At which biaxial strain in its plane does the film height of CdSn5O6 (single layer) reach 2.396 Å, within 0.005 Å? This is determined here through r2SCAN calculations in VASP. Calculations are available only at the following settings: -1.6, -0.8, 0, +0.8 and +1.6 %.

Starting at −1.6 %, the value obtained is 2.425 Å.

An extreme setting was used for the first run, and the resulting value exceeded the target. The remaining settings all lie on one side of it. Of these, −0.8 % came next and gave 2.397 Å. The value is sufficiently close to the target of 2.396 Å, and the search is complete after two runs.